Among 9 crystals of three elements, we looked for a density of 10.3 g/cm³ to within 0.3 g/cm³, calculating one candidate at a time with RPBE in SIESTA.

The table below gives the known mean atomic mass of each candidate.

| candidate | mean atomic mass (u) |
|---|---|
| Ta2WGe6 (C222) | 109.06 |
| HfVO4 (P-4m2) | 48.90 |
| Si9GeSn6 (R3m) | 64.85 |
| KTaO3 (R-3) | 53.61 |
| La2CdSi (Amm2) | 104.58 |
| AlGa3Sb4 (R3m) | 90.40 |
| ZrSi2O6 (C222) | 27.04 |
| Sc2InN3 (Immm) | 41.13 |
| Ti3VSi8 (Pmm2) | 34.94 |

For crystals of three elements, earlier results indicated that the density is mostly higher where the mean atomic mass is higher. The choice was guided by this.

For KTaO3, the first candidate, the result was 5.5 g/cm³. Since the result was too low, we chose La2CdSi, with a higher mean atomic mass (104.58 u). Its result was 5.8 g/cm³. The value was below the target. We moved to a higher mean atomic mass and took Ta2WGe6 (109.06 u), which gave 10.9 g/cm³. The search was closed after three runs without finding a suitable crystal. To reach 10.3 g/cm³, the mean atomic mass would have had to lie between 104.58 u and 109.06 u, going by the rule and the results obtained. The untried candidates all fell outside this range. The closest value recorded was 10.9 g/cm³, for Ta2WGe6.